This search looked among 10 crystals of four elements for one with an elastic constant C33 of 58 GPa, within 6 GPa. Candidates were calculated one after another using MACE-MPA-0 in MACE. For each candidate, the mean nearest-neighbour distance from earlier calculations is given here.

```json
[
  {"candidate": "La2CuP2Se (P-6m2)", "mean nearest-neighbour distance (Å)": 2.57},
  {"candidate": "TiNb2GeC4 (P3m1)", "mean nearest-neighbour distance (Å)": 2.01},
  {"candidate": "TiAl2BiO6 (R3)", "mean nearest-neighbour distance (Å)": 1.96},
  {"candidate": "Al4SbAs2N (R3m)", "mean nearest-neighbour distance (Å)": 2.29},
  {"candidate": "Zn2Hg2SeS3 (P3m1)", "mean nearest-neighbour distance (Å)": 2.47},
  {"candidate": "LaCr2BO6 (R32)", "mean nearest-neighbour distance (Å)": 1.77},
  {"candidate": "Ti2CoNiO6 (R3)", "mean nearest-neighbour distance (Å)": 1.92},
  {"candidate": "ZrTi2Pb3O9 (P-3m1)", "mean nearest-neighbour distance (Å)": 2.11},
  {"candidate": "LaAl2Ga5O12 (R3)", "mean nearest-neighbour distance (Å)": 1.95},
  {"candidate": "Na4ZnAsP (R3m)", "mean nearest-neighbour distance (Å)": 2.65}
]
```

Earlier results for crystals of four elements showed that those with a larger mean nearest-neighbour distance mostly had a lower elastic constant C33. This guided the choice of candidates.

The search started from Zn2Hg2SeS3, which gave 102 GPa.

To bring the value down, a larger mean nearest-neighbour distance was needed. Na4ZnAsP, with a mean nearest-neighbour distance of 2.65 Å, came next and gave 59 GPa.

The value was within the tolerance, so this crystal was taken as the result of the search.